This entry searches 8 films with (100) faces for an electron affinity of 4.72 eV. A deviation of 0.03 eV is accepted. Each candidate is calculated in turn with PBE+D3 in VASP. The crystal structures had been relaxed beforehand with r2SCAN. Each candidate has a band gap from earlier calculations. These values are collected in the table.

| candidate | crystal structure | film | band gap (eV) |
|---|---|---|---|
| ZnCd2Se2S(100) | I-4m2 | 10.5 Å | 1.4 |
| GaB2As3(100) | Imm2 | 3.6 Å | 1.4 |
| AlIn2SbAs2(100) | Imm2 | 4.4 Å | 1.4 |
| Al4GaSb5(100) | Imm2 | 8.7 Å | 0.8 |
| KAgSb2S4(100) | C2 | 6.8 Å | 1.7 |
| KAg2AsO4(100) | I-42m | 14.7 Å | 0.5 |
| MgCdHg3S5(100) | Imm2 | 8.3 Å | 1.2 |
| Al2GaSbAs2(100) | I-4m2 | 8.4 Å | 0.8 |

Earlier results for films with (100) faces show a trend. Those with a larger band gap mostly have a smaller electron affinity. This guides the choice of candidate.

1. The search starts with ZnCd2Se2S(100). The result is 4.24 eV.
2. A result that is too low calls for a smaller band gap. The candidate MgCdHg3S5(100) has 1.2 eV. It yields 4.60 eV.
3. The value is too low. The search moves to a smaller band gap. For Al4GaSb5(100), with 0.8 eV, the result is 4.03 eV.
4. The step to Al4GaSb5(100) went the wrong way. The rule of thumb does not always hold. The band gap is one factor among others. A result that is too low calls for a smaller band gap. The candidate KAg2AsO4(100) has 0.5 eV. It yields 4.72 eV.

This crystal meets the target of 4.72 eV. The search ends here.